Matching a desired electronic permittivity within a set of crystals that contain calcium

The question here is which of 9 crystals that contain calcium has an electronic permittivity of 5.00, to within 0.09. I calculated the electronic permittivity of the candidates one after another with PBE, using the unnamed code. The band gap of every candidate is known from earlier calculations and is given in the following table.

\begin{tabular}{lrr}
\hline
candidate & structure & band gap (eV) \\
\hline
Ca2BrCl3 & P-6m2 & 4.0 \\
SrCa2F6 & I4/mmm & 6.9 \\
CaH2 & Pnma & 3.0 \\
CaCdF4 & P4/mmm & 4.1 \\
CaS & rock salt & 2.4 \\
CaCd3F8 & Pm-3m & 3.5 \\
Ba3CaCl4F4 & I4mm & 5.4 \\
CaSO4 & F-43m & 5.0 \\
CaSb2O6 & P-31m & 2.7 \\
\hline
\end{tabular}

Within crystals that contain calcium, earlier calculations show that the electronic permittivity mostly moves against the band gap, such that a larger band gap means a lower electronic permittivity. The search followed this trend.

I started the search with SrCa2F6, whose electronic permittivity came out as 2.25. The result lies below the target, which calls for a smaller band gap. I took CaH2, at 3.0 eV, and its calculation gave 4.45. That is too low. Moving to a smaller band gap, I calculated CaS, whose band gap is 2.4 eV, and found 4.99. This agrees with 5.00 within the tolerance, so no further candidates needed to be examined.